We want the volume per atom of Co3NiSi8 (C2/m) to come to 12.740 Å³, give or take 0.008 Å³, by changing the strain along [001] under uniaxial stress. Each run is a calculation with PBE in the unnamed plane-wave code. Only the following settings are available for runs: -3.6, -2.4, -1.2 and 0 %.

The first run, at 0 %, gives 12.905 Å³. At this stage the value is too high. Physics helps with the next step: stretching a crystal usually gives it more volume. We therefore choose −2.4 %, which gives 12.793 Å³.

From a straight line through the last two points we estimate −3.5 %. The closest setting available is −3.6 %, giving 12.737 Å³. We have reached the target of 12.740 Å³ within the tolerance, which ends the search.